Lattice parameter a of Al2GaB3N6 (P3m1) as a function of pressure

The question is at which pressure the lattice parameter a of Al2GaB3N6 (P3m1) comes to 2.7723 Å to within 0.0010 Å. It is answered by calculations with r2SCAN+rVV10 in VASP. The protocol allows calculations at 0, 2, 4 and 6 GPa and at no intermediate or further settings.

Starting at 0 GPa, the calculation yields 2.7968 Å. At this stage the result is too high, and pressure usually shortens the lattice parameters. Setting 2 GPa is therefore run next. It gives 2.7882 Å.

Estimate (straight line through the last two runs): about 5.7 GPa. Next run at 6 GPa, nearest available. Result: 2.7724 Å. The result agrees with the target of 2.7723 Å to within the tolerance, so the search is complete after three runs.